Using r2SCAN+D3(BJ) in VASP, I look for the pressure at which the lattice parameter c of HfPtTe4 (P2/m) equals 6.6747 Å, within 0.0060 Å. Keep in mind that the calculations cover just 0, 1, 2 and 4 GPa. Values in between were not computed.

At 0 GPa, the first result is 6.7365 Å. With the value too high, I look at what we know: pressure usually shortens the lattice parameters. This points me to 1 GPa, and that run gives 6.7048 Å. I fit a straight line to the last two runs and read off about 1.9 GPa. The run at 2 GPa, the nearest available setting, gives 6.6787 Å. This is close enough. The answer is 2 GPa, with 6.6787 Å.

Here are all of these runs in one table, in the order I carried them out.

```
pressure (GPa),c (Å)
0,6.7365
1,6.7048
2,6.6787
```